The goal is a longitudinal speed of sound of 4.5 km/s, with a tolerance of 0.3 km/s. We go through 8 crystals of space group P6/mmm one at a time and calculate the longitudinal speed of sound with PBEsol in Quantum ESPRESSO. The table below collects the mean nearest-neighbour distance of the candidates from earlier calculations.

```
candidate  mean nearest-neighbour distance (Å)
VB2                                       1.91
LiZn2                                     2.54
TiB2                                      1.95
ZrB2                                      2.06
HfB2                                      2.04
CaCu5                                     2.53
YGa2                                      2.65
LaGa2                                     2.74
```

For crystals of space group P6/mmm, earlier results indicate that the mean nearest-neighbour distance and the longitudinal speed of sound mostly move in opposite directions. The search therefore picks candidates by their mean nearest-neighbour distance.

For the first candidate, HfB2, the calculation yields a longitudinal speed of sound of 7.3 km/s. To bring the result down toward the target, we choose a larger mean nearest-neighbour distance: CaCu5 with 2.53 Å, giving 5.0 km/s. We next calculate YGa2, whose mean nearest-neighbour distance of 2.65 Å lies nearest to the estimate of about 2.64 Å from a straight line through the last two results. It gives 5.1 km/s. The value for YGa2 departs from the target instead of approaching it, so the mean nearest-neighbour distance alone does not guide the search reliably. Further candidates follow. To bring the result down toward the target, we choose a larger mean nearest-neighbour distance: LaGa2 with 2.74 Å, giving 4.7 km/s. This crystal matches the target of 4.5 km/s, so no further candidate is needed.